**Screening of crystals that contain gallium for a chosen effective hole mass**

Goal: an effective hole mass of 0.41 mₑ (tolerance 0.01 mₑ) among 17 crystals that contain gallium. Method: PBE+D3(BJ) in the unnamed code, one candidate per run.

I start from the minimum direct gap of the candidates, which earlier calculations have already determined. The values are listed below.

```
candidate     structure  minimum direct gap (eV)
Ga3SeS2            C2/m                     1.21
GaIn3Se3S          P3m1                     0.40
GaS              P6_3mc                     1.63
GaSe             P6_3mc                     0.83
Ga6TeSe2S3           Cm                     0.97
GaTeCl             Pnnm                     2.15
Al2GaInTeSe3         Cm                     1.15
GaS            P6_3/mmc                     1.65
GaInSe2           P-3m1                     0.42
ZnGa2S4            R-3m                     1.16
Ga3In3TeSe5          Cm                     0.43
Ga2SeS               Cm                     1.16
Ga6Se5S              Cm                     0.93
Ga3In3Te4Se2         Cm                     0.40
GaInSe2             R3m                     0.34
GaInS2           P6_3mc                     0.97
Ga8Se7S              Cm                     0.88
```

I guide the choice by a trend seen in earlier results for crystals that contain gallium: those with a larger minimum direct gap mostly have a larger effective hole mass. Starting candidate: Al2GaInTeSe3, result 0.29 mₑ. To bring the value up, I picked GaS (P6_3mc), with a larger minimum direct gap (1.63 eV), and got 0.40 mₑ. This is the crystal the search was meant to find, and no further candidates need checking.